Here we search for the pressure that brings the band gap of BiFeO3 (R3c) to 3.196 eV within 0.010 eV, using HSE06 in the unnamed plane-wave code. The structures used here had already been relaxed with another method, PBEsol. Only 0, 2.5, 5, 7.5 and 10 GPa can be chosen as settings for a run.

Our first calculation is at 0 GPa. It gives 3.385 eV. With the first run at one end of the range giving too high a value, the search can only continue toward the other end. The next step is 5 GPa, which yields 3.285 eV.

A straight line through the last two runs reaches the target at about 9.5 GPa. The nearest setting available is 10 GPa, and it gives 3.169 eV. Between 5 GPa and 10 GPa the result crosses the target, so we go to 7.5 GPa and obtain 3.229 eV. No available setting meets the target. The neighbouring settings 7.5 GPa and 10 GPa bracket 3.196 eV, yet neither result is within the tolerance. We keep 10 GPa as the closest, with 3.169 eV, and note that a straight line between the two results crosses 3.196 eV at about 8.9 GPa.

All the runs above appear in the table below, in the order in which they were performed.

```
pressure (GPa),band gap (eV)
0,3.385
5,3.285
10,3.169
7.5,3.229
```